Which of the crystals of space group Fmm2 meets the mean nearest-neighbour distance target

Target: a mean nearest-neighbour distance of 2.510 Å, within 0.010 Å, among 14 crystals of space group Fmm2. Calculations run one candidate at a time, with PET-OMAD-S in UPET.

For guidance, the known mean atomic mass of all candidates:

```
candidate    mean atomic mass (u)
Hf3TiS4                      88.9
Na3As2PCl2                   40.1
SiGe2Sn2Pb3                 129.0
Ga2In2As3P                   78.1
ZrHf3Ga2                    127.7
Si3Ge2Sn2Pb                  84.3
Zr3HfGa2                     98.6
Sn2Pb2SeS3                  103.4
Na3As2PI2                    62.9
Al2In2SbAs3                  78.8
Si2GeSn                      61.9
Ag3SBr                       87.1
Na3As2PBr2                   51.2
Al3GaAs2N2                   41.1
```

In crystals of space group Fmm2, mean atomic mass is a useful guide, since earlier results mostly pair a higher mean atomic mass with a larger mean nearest-neighbour distance.

The first candidate is Ga2In2As3P. Its mean nearest-neighbour distance comes out as 2.460 Å. To raise the result, the next crystal has a higher mean atomic mass: Si3Ge2Sn2Pb, at 84.3 u. Its calculation gives 2.483 Å. The last two results give a linear estimate of about 91.6 u for the mean atomic mass. Among the remaining crystals Hf3TiS4 is closest, at 88.9 u. It gives 2.536 Å. The value lies above the target. A lower mean atomic mass is called for, and Ag3SBr, at 87.1 u, gives 2.513 Å. This is the crystal sought, and the search ends.